The biaxial strain in the (100) plane that gives HfTi2NbO8 (Pmmm) a chosen strain normal to the plane

Task: find the biaxial strain in the (100) plane at which the strain normal to the plane of HfTi2NbO8 (Pmmm) reaches -1.345 %, within 0.100 %. Calculations with PBE in Quantum ESPRESSO answer this. At -2, -1, +1 and +2 % a run is possible, and at no other setting.

The first run, at -2 %, gives 1.571 %. Current value: too high. It is known that a crystal that is stretched in a plane usually gets thinner across it. Accordingly, +1 % comes next and gives -0.705 %. Drawing a straight line through the last two results puts the target at about +1.8 %. The run at +2 %, the nearest setting, gives -1.355 %. This lies within the tolerance. Done in three runs.